Question: which of 8 crystals of space group Pm reaches a band gap of 0.88 eV, within 0.10 eV? I answer it one calculation at a time, with revPBE in VASP. The geometries come from an earlier PBE relaxation. The mean atomic mass of each candidate is already known:

```
candidate      mean atomic mass (u)
TaNb3O10                      44.26
Ta3Ir4MoSi4                  126.67
Ta3NbO10                      56.84
Zn6Be4Te6Se3S                 73.15
FeMoBiP                       97.94
CsRbP2H4O8                    25.77
FeMoSbP                       76.13
Si6GeC                        31.64
```

For crystals of space group Pm, I know from earlier results that the band gap is mostly smaller when the mean atomic mass is higher. I pick candidates accordingly. I begin with Ta3Ir4MoSi4 and get a band gap of 0.00 eV. Below target. The next choice is FeMoSbP, with a lower mean atomic mass of 76.13 u, giving 0.00 eV. Too low a result was obtained, and the next candidate, Ta3NbO10, was picked for its lower mean atomic mass of 56.84 u. Its result is 2.83 eV. A straight line through the last two results puts the target at a mean atomic mass of about 70.13 u. Of those left, Zn6Be4Te6Se3S comes nearest, at 73.15 u. It gives 0.85 eV. That matches 0.88 eV, so the search ends here.